Target volume per atom of InAs (zinc blende): determination of the biaxial strain in the (001) plane

Target: a volume per atom of 29.43 Å³ for InAs (zinc blende), within 0.04 Å³, set by biaxial strain in the (001) plane. Runs use PBE in VASP. Runs can be performed at -2.4, -1.6, -0.8 and 0 % and at no other setting.

At 0 %, the first result is 29.65 Å³. The value so far is too high. Since stretching a crystal usually gives it more volume, the next setting is -0.8 %, which gives 29.42 Å³.

This meets the target within the tolerance, and no further runs are needed. Between the runs, interpolation gives 29.43 Å³ at about -0.765 %.